Which biaxial strain in the (100) plane gives ZrSiO4 (I4_1/amd) a density of 4.432 g/cm³, within 0.010 g/cm³? Runs with PBE in Quantum ESPRESSO are carried out until this is settled. Only the settings -1.5, 0, +1.5 and +3 % can be used in the calculations.

Starting at 0 %, the value comes out as 4.531 g/cm³. Because the current value is too high and stretching a crystal usually lowers its density, the setting is moved accordingly. The run at +1.5 % gives 4.433 g/cm³. This result lies within the tolerance of the target, and the search ends here.